The question in this section is which of 12 crystals of four elements has an elastic constant C44 of 29.36 GPa, to within 3.00 GPa. The elastic constant C44 was calculated one candidate at a time with SevenNet-0 in SevenNet 0.13.0.

The following table shows the mean nearest-neighbour distance of each candidate, which was obtained in earlier calculations.

| candidate | mean nearest-neighbour distance (Å) |
|---|---|
| TiCoNiSi6 (P3m1) | 2.3260 |
| SrTi2SnO6 (Fm-3m) | 2.1366 |
| Rb3K3Cu2O2 (P-4m2) | 2.9563 |
| CsLaPb2O6 (P4/mmm) | 2.3346 |
| Gd2GaAu2As (P-6m2) | 2.8080 |
| Hf3Ta2WN6 (P-6) | 2.1458 |
| MgScGaO4 (R3m) | 1.9909 |
| ZrTiCrN3 (I4mm) | 2.0924 |
| ZnHgTeS (R3m) | 2.5710 |
| ScAlCd4O7 (P6_3/mmc) | 2.1023 |
| Zr2SiGeO8 (I-4m2) | 1.7795 |
| Co2Ni2RuSi10 (R-3m) | 2.3157 |

For crystals of four elements, earlier results suggest that a larger mean nearest-neighbour distance usually goes with a lower elastic constant C44. This trend helped to decide which candidate to try next.

I began with ZnHgTeS, which gives 8.29 GPa.

The result falls short of the target, so Co2Ni2RuSi10 was chosen for its smaller mean nearest-neighbour distance (2.3157 Å). It gives 21.76 GPa.

A linear estimate based on the last two results suggests a mean nearest-neighbour distance of about 2.1717 Å. Of the remaining crystals, Hf3Ta2WN6 (2.1458 Å) lies nearest to this, and its result is 64.98 GPa.

The search therefore ended without a match. On the basis of the results so far and the rule guiding the search, the crystal being sought should have a mean nearest-neighbour distance between 2.1458 Å and 2.3157 Å, yet none of the untried candidates falls within that range. The closest result was that of Co2Ni2RuSi10, at 21.76 GPa.